**Finding the biaxial strain in the (001) plane that gives Sn (I4_1/amd) the Fermi velocity I want**

The question is at which biaxial strain in the (001) plane the Fermi velocity of Sn (I4_1/amd) reaches 12.82 ×10⁵ m/s, within 0.02 ×10⁵ m/s, and PBE calculations in FLEUR are used to find it. Before these calculations, all structures had been relaxed with PBEsol. We can run the calculation at -1, 0, +1 and +2 % and at no other setting.

At 0 %, the first result is 12.93 ×10⁵ m/s. The result lies above the target, and a second run at +2 % is needed to see which way the value moves. It comes out at 12.64 ×10⁵ m/s. Following a linear estimate based on the last two runs, the target lies near +0.8 %. The nearest available choice, +1 %, gives 12.81 ×10⁵ m/s. This is close enough to the target of 12.82 ×10⁵ m/s, and the search ends after three runs.